## Matching a target elastic constant C13 across crystals that contain cadmium

The goal is an elastic constant C13 of 30.4 GPa, within 4.0 GPa, among 10 crystals that contain cadmium. We calculate candidates one by one with PBEsol in VASP.

For each candidate, we already know the mean nearest-neighbour distance from previous calculations. The table collects these values.

| candidate | mean nearest-neighbour distance (Å) |
|---|---|
| CdAgHCO3 (P-6m2) | 1.617 |
| HfCdO3 (R3c) | 2.082 |
| InCd2AgSe4 (I-42m) | 2.613 |
| Zn2CdTeS2 (P3m1) | 2.430 |
| Ga2CdSe4 (I-4) | 2.453 |
| K4CdBi2 (R-3m) | 3.233 |
| Mg2ZnCdO4 (P-4m2) | 2.004 |
| Be2Cd2TeSe3 (P3m1) | 2.384 |
| Zn5CdTe5S (P3m1) | 2.570 |
| K4CdP2 (R-3m) | 2.893 |

For crystals that contain cadmium, earlier results link a larger mean nearest-neighbour distance to a lower elastic constant C13 in most cases, and we pick candidates accordingly.

We begin with Be2Cd2TeSe3 and obtain an elastic constant C13 of 37.5 GPa. Too high, so we pick Ga2CdSe4, with a larger mean nearest-neighbour distance of 2.453 Å, and get 30.8 GPa. This crystal meets the target of 30.4 GPa, so the search ends after two runs.